TiCdCl6 (single layer): adjusting the share of Cl replaced by Br to reach a given band gap

Our question concerns TiCdCl6 (single layer): what share of Cl replaced by Br brings its band gap to 1.67 eV, give or take 0.03 eV? To find out, we run PBEsol calculations in VASP. Only 0, 16.7, 50, 83.3 and 100 % are available as settings for the runs, and any answer must be chosen from among them.

Our first run is at 0 %, and it comes out at 2.03 eV. Since the first run already sat at an end of the range and came out too high, the search can only move the other way. 50 % gives 1.65 eV. That is close enough to the target of 1.67 eV, and the search stops after two runs.